The biaxial strain in the (0001) plane at which GaN (wurtzite) reaches a target strain normal to the plane

The task is to set the biaxial strain in the (0001) plane so that the strain normal to the plane of GaN (wurtzite) is −0.467 %, give or take 0.060 %. We use PET-OMat-S calculations in UPET. The runs are limited to -1.5, -0.75, +0.75 and +1.5 %.

At +1.5 %, the first run gives −0.586 %.

The result was too low, so the setting had to change. From physics, a crystal that is stretched in a plane usually gets thinner across it. This points to +0.75 %, which gave −0.288 %. +0.75 % and +1.5 % are neighbouring settings. Their results enclose the target of −0.467 %. Still, both miss the tolerance. The nearer result is for +1.5 %, at −0.586 %. A straight line between them meets the target at about +1.20 %.